## Searching among crystals of space group I4/mmm for a target maximum zone-centre phonon frequency without LO shift

The target is a maximum zone-centre phonon frequency without LO shift of 144.3 cm⁻¹, within 30.0 cm⁻¹, among 11 crystals of space group I4/mmm. Calculations with PBEsol in the unnamed code were done for one candidate at a time. For each of the candidates, the mean nearest-neighbour distance is known from previous calculations. These values are given below.

| candidate | mean nearest-neighbour distance (Å) |
|---|---|
| Na2La2Si3O10 | 1.8957 |
| Hf6Ta | 3.0679 |
| ZrW2N3 | 2.1310 |
| ZrH2 | 2.0649 |
| SiPb2O4 | 2.0314 |
| Pd3Mo | 2.7058 |
| TaPd3 | 2.7391 |
| Nb2Au3 | 2.8545 |
| Mo2Pb3O7 | 2.1258 |
| ThRu2Pb2 | 2.7948 |
| ThNi2Ge2 | 2.5177 |

Among crystals of space group I4/mmm, previous results show that the maximum zone-centre phonon frequency without LO shift is mostly lower where the mean nearest-neighbour distance is larger, so the choice was guided by the mean nearest-neighbour distance.

The search started with Mo2Pb3O7, giving a maximum zone-centre phonon frequency without LO shift of 621.9 cm⁻¹.

Since the result is too high, I moved to Pd3Mo, whose mean nearest-neighbour distance is larger at 2.7058 Å, and this gives 226.1 cm⁻¹.

A linear estimate based on the last two results suggests a mean nearest-neighbour distance of about 2.8257 Å. Of the remaining crystals, Nb2Au3 (2.8545 Å) lies nearest to this, and its result is 203.8 cm⁻¹.

The value is above the target, so the next candidate has a larger mean nearest-neighbour distance. This is Hf6Ta (3.0679 Å), which gives 151.4 cm⁻¹.

This is close enough to 144.3 cm⁻¹ to meet the tolerance, so this crystal is the one that was wanted.